## Screening crystals that contain germanium for a target density

We are given 13 crystals that contain germanium and wish to find one whose density lies within 0.30 g/cm³ of 4.41 g/cm³. The density is computed for a single candidate at a time, with PET-OMat-S in UPET. The mean atomic mass of each candidate is already known and is given in the table below.

```json
[
  {"candidate": "Li2CuGe (F-43m)", "mean atomic mass (u)": 37.5},
  {"candidate": "Co4NiRuGe4 (P4/mmm)", "mean atomic mass (u)": 68.6},
  {"candidate": "Si8Ge5C3 (Pm)", "mean atomic mass (u)": 39.0},
  {"candidate": "Sr2Al2GaGe (Pmm2)", "mean atomic mass (u)": 61.9},
  {"candidate": "PdPtSiGe (P4mm)", "mean atomic mass (u)": 100.6},
  {"candidate": "Ti6Si2Ge (P-62m)", "mean atomic mass (u)": 46.2},
  {"candidate": "Mg2TiGeO6 (R3)", "mean atomic mass (u)": 26.5},
  {"candidate": "CaY2Ge2 (P4/mbm)", "mean atomic mass (u)": 72.6},
  {"candidate": "WGeO5 (Amm2)", "mean atomic mass (u)": 48.1},
  {"candidate": "NiPd5Si2Ge (Amm2)", "mean atomic mass (u)": 80.0},
  {"candidate": "W2SiGe (Pmmm)", "mean atomic mass (u)": 117.1},
  {"candidate": "VPt7Si5Ge3 (Pm)", "mean atomic mass (u)": 110.9},
  {"candidate": "Ge5C (P3m1)", "mean atomic mass (u)": 62.5}
]
```

Previous results for crystals that contain germanium suggest that a higher mean atomic mass generally accompanies a higher density. The choice of candidate is guided by this.

For the first candidate, CaY2Ge2, we obtain a density of 4.84 g/cm³. Since the value is too high, we choose Co4NiRuGe4, with a lower mean atomic mass of 68.6 u, and obtain 9.16 g/cm³. The value for Co4NiRuGe4 lies further from the target than before. The mean atomic mass is evidently not all that counts, and we proceed. To bring the value down, we move to Mg2TiGeO6, whose mean atomic mass of 26.5 u is lower. Its result is 4.26 g/cm³. So this is the crystal we were seeking, and no further candidates need be examined.